Target: a volume per atom of 10.44 Å³, within 0.20 Å³, among 11 crystals of space group C2/m that contain oxygen. Each candidate is calculated separately with PBE+U in VASP. For all candidates the mean atomic mass is available in advance, as listed below.

| candidate | mean atomic mass (u) |
|---|---|
| YV4Mn3O12 | 32.5 |
| Cs2Ga2Co2O7 | 48.9 |
| V3CrCuO10 | 28.6 |
| Li2CrO2F | 19.5 |
| Li3Co4SbO8 | 31.6 |
| Sr2VIrO6 | 51.4 |
| Mg2VFe3O8 | 28.2 |
| Ti2Fe2O7 | 29.0 |
| Li4V3SbO8 | 26.9 |
| CrCoCu2O4 | 37.8 |
| Rb2Nb4Cr2O13 | 40.7 |

Among crystals of space group C2/m that contain oxygen, a higher mean atomic mass mostly goes with a larger volume per atom, according to earlier results. The choice of the next candidate follows this trend.

The first candidate is Li2CrO2F. Its volume per atom comes out as 8.96 Å³. Below target, so the next choice is Li4V3SbO8, with a higher mean atomic mass of 26.9 u. It yields 10.32 Å³. This meets the target within the tolerance, and the search among the crystals ends here.